Screening crystals that contain tantalum for a target density of states near the Fermi level

We look among 10 crystals that contain tantalum for one with a density of states near the Fermi level of 0.308 states/eV per atom, within 0.010 states/eV per atom. The density of states near the Fermi level is calculated for one candidate at a time, with PBEsol+SOC in GPAW. We used structures relaxed with PBE.

The table lists the mean atomic mass of each candidate, which is already known.

| candidate | structure | mean atomic mass (u) |
|---|---|---|
| Ta3Ge5 | Pmmm | 113 |
| TiTa2NbC4 | P2/m | 69 |
| TaNb2C3 | I4/mmm | 67 |
| ZrTaSi2 | Pmmm | 82 |
| TaNb3C4 | Cmmm | 63 |
| TaNbC2 | R-3m | 74 |
| TaNbP2 | P-6m2 | 84 |
| TaMo | Cmmm | 138 |
| Ta3As5 | Pmmm | 115 |
| TaVMoSi6 | P2 | 55 |

Among crystals that contain tantalum, those with a higher mean atomic mass mostly have a higher density of states near the Fermi level, according to earlier results. The search uses this trend. We start with TiTa2NbC4. It gives 0.329 states/eV per atom. Too high, so a crystal with a lower mean atomic mass is tried: TaNb2C3, at 67 u, which gives 0.309 states/eV per atom. The tolerance is met. The search is complete after two runs.